This page records a search among 9 crystals that contain gallium for an effective hole mass of 0.538 mₑ (tolerance 0.030 mₑ). Each candidate was calculated individually with optB88-vdW as implemented in CP2K 2026.2. The crystal structures used here had previously been relaxed with PBEsol. The table below gives, for each candidate, the band gap obtained in earlier calculations.

<table>
<tr><th>candidate</th><th>structure</th><th>band gap (eV)</th></tr>
<tr><td>YAlGa2N4</td><td>R3m</td><td>0.87</td></tr>
<tr><td>Al7GaSb4As4</td><td>Cm</td><td>0.53</td></tr>
<tr><td>Ga5As4P</td><td>R3m</td><td>0.53</td></tr>
<tr><td>Al6GaBN8</td><td>Pm</td><td>3.89</td></tr>
<tr><td>GaAlAs2</td><td>P-4m2</td><td>1.04</td></tr>
<tr><td>Li2AlGaTe4</td><td>I-4</td><td>1.85</td></tr>
<tr><td>Ga2O3</td><td>R-3c</td><td>2.69</td></tr>
<tr><td>Al2GaAs3</td><td>Imm2</td><td>1.36</td></tr>
<tr><td>LiGaTe2</td><td>I-42d</td><td>1.68</td></tr>
</table>

For crystals that contain gallium, earlier results indicate that the effective hole mass is mostly larger where the band gap is larger. The choice of candidates follows this tendency. The first candidate is LiGaTe2, whose effective hole mass comes out as 0.316 mₑ. To raise the result, a candidate with a larger band gap is needed. Li2AlGaTe4, at 1.85 eV, gives 0.366 mₑ. The value lies below the target. Ga2O3, whose band gap is larger at 2.69 eV, is therefore calculated next and gives 1.398 mₑ. No untried candidate has a band gap in the range from 1.85 eV to 2.69 eV, which is where the results so far and the guiding rule place the wanted crystal. The search therefore stops here. The nearest value obtained was 0.366 mₑ, for Li2AlGaTe4.